Matching a target minimum direct gap across crystals of two elements

This search asks which of 13 crystals of two elements has a minimum direct gap of 2.9 eV, within 0.2 eV. We calculate the minimum direct gap with LDA (VWN) in FLEUR MaX-R8.1, one candidate at a time. All structures use geometries that PBEsol relaxed beforehand.

We already know the mean atomic mass of every candidate, as the following table shows.

| candidate | mean atomic mass (u) |
|---|---|
| ZrS2 (P4_2/nmc) | 52 |
| In2O3 (Pbcn) | 56 |
| ZrO2 (P4_2/nmc) | 41 |
| BeS (wurtzite) | 21 |
| ZrO2 (I4_1/amd) | 41 |
| CdS (zinc blende) | 72 |
| RuSi (P2_13) | 65 |
| SnO2 (Pbcn) | 50 |
| MgO (wurtzite) | 20 |
| MgTe (wurtzite) | 76 |
| ScN (P6_3/mmc) | 29 |
| CaF2 (fluorite) | 26 |
| BAs (zinc blende) | 43 |

In earlier results, crystals of two elements whose mean atomic mass is higher mostly show a minimum direct gap that is smaller. The choice of candidates relies on this.

The first candidate is RuSi, with a minimum direct gap of 0.3 eV. Since the value is too low, we move to a lower mean atomic mass and calculate ZrO2 (P4_2/nmc) (41 u), which yields 4.1 eV. A linear estimate from the last two results places the target near a mean atomic mass of 49 u. The closest remaining candidate is SnO2, at 50 u, which yields 1.2 eV. A straight line through the last two results puts the target at a mean atomic mass of about 45 u. Among the remaining candidates, BAs comes nearest (43 u), and it gives 3.3 eV. The results so far and the search rule suggest that the wanted crystal should have a mean atomic mass between 43 u and 50 u. No untried candidate falls in this range, so the search stops here. Across four runs, the closest value is 3.3 eV, for BAs.